The question addressed is which of 12 films that contain antimony reaches a surface energy of 0.71 J/m², within 0.03 J/m². The surface energy is obtained candidate by candidate from r2SCAN calculations in VASP. For each candidate, the mean nearest-neighbour distance is available from earlier calculations. The values are as follows.

```
candidate	crystal structure	film	mean nearest-neighbour distance (Å)
InAuSb2(11-20)	P3m1	4.3 Å	2.672
In3SbP2(010)	Imm2	12.9 Å	2.592
AlGa4Sb2As3(11-20)	R3m	4.1 Å	2.462
NiSb(11-20)	NiAs type	7.8 Å	2.513
AlGa2Sb2As(100)	Imm2	6.4 Å	2.559
InAlSb2(11-20)	P3m1	6.7 Å	2.706
InSb(11-20)	wurtzite	6.9 Å	2.825
TiCoSb(110)	half-Heusler	12.5 Å	2.448
Ga3Sb2P(100)	Imm2	4.2 Å	2.406
AlIn2SbAs2(100)	Imm2	6.5 Å	2.590
In2SbP(11-20)	P3m1	8.9 Å	2.601
Al4GaSb4As(010)	Cm	6.5 Å	2.576
```

In earlier results for films that contain antimony, the crystals with a larger mean nearest-neighbour distance mostly have a lower surface energy. The search makes use of this.

The first calculation, for InAuSb2(11-20), gives 0.37 J/m².

As the result falls short of the target, the next candidate should have a smaller mean nearest-neighbour distance. Al4GaSb4As(010), at 2.576 Å, is chosen and yields 0.69 J/m².

This result matches the target within the tolerance, so the crystal is the one being looked for. The search required two runs.